The question is which of 15 crystals that contain carbon has a mean nearest-neighbour distance of 1.148 Å, within 0.040 Å. The mean nearest-neighbour distance is calculated with optPBE-vdW in VASP 6.6.1, one candidate at a time. The following table lists the candidates with their previously known mean atomic masses.

\begin{tabular}{lrr}
\hline
candidate & structure & mean atomic mass (u) \\
\hline
Te3C4N5 & P-1 & 41.74 \\
Hf4C3O & Cmmm & 95.75 \\
CO & P2\_13 & 14.00 \\
TiNb2AlC2 & P6\_3/mmc & 47.45 \\
LaCO & C2/m & 55.64 \\
Ge3C & P-4m2 & 57.48 \\
YCO & C2/m & 38.97 \\
Se3C4N5 & P-1 & 29.58 \\
CSO & R3m & 20.02 \\
CuCSN & P6\_3mc & 30.41 \\
TiAlMo2C2 & P6\_3/mmc & 48.46 \\
Au2C2SN2O & Pm & 61.75 \\
Ti4C3O & Cmmm & 30.44 \\
CO2 & P4\_2/mnm & 14.67 \\
C4S3N5 & P-1 & 17.85 \\
\hline
\end{tabular}

In earlier results for crystals that contain carbon, the mean atomic mass and the mean nearest-neighbour distance mostly rise together, and this relation guided which candidate came next. The initial candidate, Te3C4N5, has a calculated mean nearest-neighbour distance of 1.554 Å. The result lies above the target, and the search moves to a lower mean atomic mass. For CSO (20.02 u) the calculation yields 1.306 Å. This is too high, so a crystal with a lower mean atomic mass is taken next: CO2, with a mean atomic mass of 14.67 u. It gives 1.176 Å. This crystal is therefore the one that was sought, and the search ended there.